This problem asks for the biaxial strain in the (0001) plane that brings the volume per atom of Ta2Co9Mo (R3m) to 10.87 Å³, within 0.02 Å³. Each run is an LDA calculation in SIESTA. Calculations can be carried out only at the following settings: -1.6, -0.8, 0, +0.8 and +1.6 %.

The first run, at 0 %, gives 11.11 Å³. The current value is too high. It is known that stretching a crystal usually gives it more volume, so the search continues with −0.8 %, which yields 10.99 Å³. Taking the last two runs and assuming a straight line, the target is expected near −1.60 %. The nearest possible setting is −1.6 %, and it gives 10.86 Å³. This result is acceptable within the tolerance, which ends the search.